# Searching crystals that contain mercury for a given formation energy

Which of these 15 crystals that contain mercury has a formation energy of -0.427 eV/atom, within 0.040 eV/atom? We find out by calculating one candidate after another with PBEsol in the unnamed plane-wave code.

The table lists the mean nearest-neighbour distance of every candidate, taken from earlier calculations.

```
candidate            mean nearest-neighbour distance (Å)
Cd5HgTe6 (P3m1)                                   2.8108
Cu2HgSiS4 (I-42m)                                 2.2333
CrHgPb2S4 (P4/mmm)                                2.4749
BaHgS2 (R-3m)                                     2.5053
Zn3HgSeS3 (R3m)                                   2.3718
Mg3ZnHg2O6 (C2)                                   2.0177
Al3Hg (P-6m2)                                     2.8407
ZnCdHg4Se6 (Cm)                                   2.5602
Cd4Hg2Te3Se3 (P3m1)                               2.6940
HgPb2SeS2 (P-3m1)                                 2.8724
Cd2HgSeS2 (Imm2)                                  2.5458
Li2HgSiSe4 (Aem2)                                 2.3779
BeCdHgSe3 (P3m1)                                  2.4248
Hg5Te2Se3 (R3m)                                   2.6841
Y3Hf3CoHg2 (Amm2)                                 2.8131
```

The choice is guided by earlier results for crystals that contain mercury, in which a larger mean nearest-neighbour distance mostly meant a higher formation energy.

CrHgPb2S4 first. Its formation energy is -0.280 eV/atom. Too high, so we go to a smaller mean nearest-neighbour distance: Li2HgSiSe4 (2.3779 Å), which gives -0.709 eV/atom. Join the last two results with a straight line and the target falls at a mean nearest-neighbour distance near 2.4417 Å. We take BeCdHgSe3, with 2.4248 Å, and get -0.417 eV/atom. That fits, so the search stops with this crystal after three runs.